**Biaxial strain in the (010) plane needed to reach a target volume per atom in MnFe7 (Cmmm)**

At which biaxial strain in the (010) plane does the volume per atom of MnFe7 (Cmmm) reach 11.414 Å³, within 0.010 Å³? This is answered here by calculations with SevenNet-l3i5 in SevenNet 0.13.0. Keep in mind that runs exist only for -0.5, 0, +0.5 and +1 %, so the answer must be one of these settings.

The search starts at -0.5 %, and the value there is 11.230 Å³. Because stretching a crystal usually gives it more volume, a result that is too low tells us which side to search on. The next run uses +0.5 % and gives 11.381 Å³. The last step went the right way but not far enough, so the next run goes further, to +1 %. It gives 11.454 Å³. Here the target falls in a gap. The results for the neighbouring settings +0.5 % and +1 % lie on either side of 11.414 Å³, and neither is within the tolerance. The nearest is +0.5 %, which gives 11.381 Å³. A linear estimate between the two places the target at roughly +0.73 %.